Here I looked for the biaxial strain in the (001) plane that gives CrPbO4 (Cmmm) a strain normal to the plane of −0.33 %, allowing a deviation of 0.07 %. All runs used SevenNet-l3i5 in SevenNet. Keep in mind that we can only run the calculations at -1, -0.5, +0.5 and +1 %, so the answer has to be one of those settings.

At −0.5 %, the starting point, the result is 0.37 %.

The current result is too high, and a crystal that is stretched in a plane usually gets thinner across it. Putting those two together, the next setting to try was +1 %. It gave −0.69 %.

Drawing a straight line through the last two results puts the target at roughly +0.49 %. The closest setting I could use is +0.5 %, and it gives −0.35 %.

Since this is within the tolerance, the search is finished, with three runs in total.